At which share of In replaced by Al does the lattice parameter b of GaIn5Te2Se4 (single layer) reach 20.5566 Å, within 0.0600 Å? Calculations with MACE-MPA-0 in MACE answer this. A run can be set up at 0, 40, 60, 80 and 100 %, but not at any other setting.

Starting at 100 %, the calculation gives 20.2395 Å. The first run used a setting at one end of the range, and its result was too low. Only settings on one side of it remain. The next run uses 80 % and gives 20.5608 Å. This is within the tolerance, and the search ends after two runs. Interpolated between the runs, 20.5566 Å itself lies at about 80.3 %.